This page records a search for the biaxial strain in the (010) plane that gives Al2Ga2AsN3 (Cm) a density of 4.79 g/cm³, within 0.01 g/cm³. All runs were made with PET-MAD-S 1.6 in UPET 0.3.1. Runs may be carried out at 0, +1, +2 and +3 %, and at no other settings.

A first run at 0 % gives 4.85 g/cm³. It is known that stretching a crystal usually lowers its density. With the current value too high, the search was therefore moved to +2 %, which gave 4.72 g/cm³. About +0.9 % is obtained as a linear estimate from the last two runs. +1 % is the nearest setting available, and 4.79 g/cm³ is found there. The result lies close enough to the target, and no further runs are needed. In total, three runs were made.

A complete list of the runs described above is given in the following table, in order of execution.

| strain (%) | density (g/cm³) |
|---|---|
| 0 | 4.85 |
| 2 | 4.72 |
| 1 | 4.79 |